For BaSrRu2O6 (Imm2), the aim was to find the biaxial strain in the (001) plane at which the strain normal to the plane reaches -0.77 %, to within 0.20 %. The calculations were made with LDA in the unnamed plane-wave code. Only the settings -2, -1, +1 and +2 % can be run, and no values in between.

The calculation at -2 %, the first of the series, gave 1.81 %.

With the result too high, I relied on the fact that a crystal that is stretched in a plane usually gets thinner across it. That points towards -1 %, which gave 0.88 %.

On a straight line through the two latest runs, the target falls at about +0.8 %. The run at +1 %, the closest available, gave -0.89 %.

As this is within the tolerance, no further runs were needed. The search took three runs in total.